For Hg2SeS (P3m1), which thickness of a film with (11-20) faces brings the electron affinity to 4.57 eV? We accept a result within 0.04 eV. Calculations are done with PBEsol, using the unnamed plane-wave code. Runs are possible only at 4.2, 6.4, 8.5 and 10.6 Å.

Starting at 4.2 Å gives 4.10 eV. As the first run was made at an end of the range and fell short, there is just one direction left to explore. Trying 8.5 Å gives 4.70 eV.

So the answer lies between 4.2 Å and 8.5 Å. Next we try 6.4 Å. Result: 4.57 eV. That is close enough to 4.57 eV. We stop here.

For reference, the full list of runs follows. They are in the order they were done.

| thickness (Å) | electron affinity (eV) |
|---|---|
| 4.2 | 4.10 |
| 8.5 | 4.70 |
| 6.4 | 4.57 |